# Selecting from crystals that contain gallium by band gap

Target: a band gap of 3.59 eV ± 0.10 eV, sought among 10 crystals that contain gallium. Each candidate is a separate PBE0@PBE calculation in GPAW 26.7.0. Geometry relaxation was done separately with PBE, and the resulting structures were used as they stood.

The table below gives the known mean atomic mass for every candidate.

| candidate | mean atomic mass (u) |
|---|---|
| Ga3InP4 (P3m1) | 55.99 |
| GaInO3 (R3c) | 46.51 |
| GaInAsP (Pmn2_1) | 72.61 |
| Al2Ga2P3N (Cm) | 37.54 |
| AlGaO3 (R3c) | 28.94 |
| Al2GaBN4 (I-4) | 23.82 |
| CsKGaAgF6 (F-43m) | 46.36 |
| GaInAsP (R3m) | 72.61 |
| Al3Ga2BP6 (P3m1) | 34.75 |
| K3GaP2 (C2/c) | 41.49 |

For crystals that contain gallium, earlier results link a higher mean atomic mass to a smaller band gap in most cases, so candidates were chosen with this in mind.

1. Starting with CsKGaAgF6, the calculated band gap is 5.30 eV.
2. To bring the value down, a candidate with a higher mean atomic mass is needed. Ga3InP4, whose mean atomic mass is 55.99 u, gives 2.10 eV.
3. Draw a straight line through the last two results. It reaches the target near a mean atomic mass of 51.51 u. The closest remaining candidate is GaInO3 (46.51 u), and it gives 3.72 eV.

The search ended without a match. On the results gathered and the rule that guided the search, the wanted crystal should have a mean atomic mass between 46.51 u and 55.99 u, but none of the untried candidates falls in that range. The closest result was that of GaInO3, at 3.72 eV.